The target is a density of 10.1 g/cm³, with a tolerance of 0.3 g/cm³, and the candidates are 15 crystals that contain platinum. Their density is calculated one by one with EAM in LAMMPS.

The table below lists the candidates together with their mean atomic mass, which is already known.

| candidate | mean atomic mass (u) |
|---|---|
| Co2Ni6Pd3Pt (Pmm2) | 82.0 |
| CuAgPt (P3m1) | 122.2 |
| Co5Ni2Pt3 (P3m1) | 99.7 |
| Co2PdPt (P2_1/m) | 104.8 |
| CoPt3 (Cu3Au type) | 161.0 |
| Fe2Co3Pt (P-3m1) | 80.6 |
| Co3Ni4Pt (P2/m) | 75.8 |
| Fe6CoPt (Amm2) | 73.6 |
| Co2Ni4PdPt (Pmmm) | 81.8 |
| Al4NiPt (I422) | 60.3 |
| CoNi2Cu2Pt (P3m1) | 83.1 |
| Ni2Cu4Pt (R3m) | 81.0 |
| Co3NiPt (P3m1) | 86.1 |
| FePd2Pt3 (Pmmm) | 142.3 |
| Fe2Co6Ni6PdPt (I-42m) | 69.9 |

Earlier results suggest a useful rule for crystals that contain platinum: where the mean atomic mass is higher, the density is mostly higher as well. The search followed this rule in choosing candidates.

As a starting point, Co3Ni4Pt is calculated, giving a density of 11.2 g/cm³.

As this is above the target, the next candidate is Fe2Co6Ni6PdPt, whose mean atomic mass of 69.9 u is lower. Its calculation yields 10.1 g/cm³.

With this result the search is complete: this crystal is the one that was looked for, and it took two runs to find it.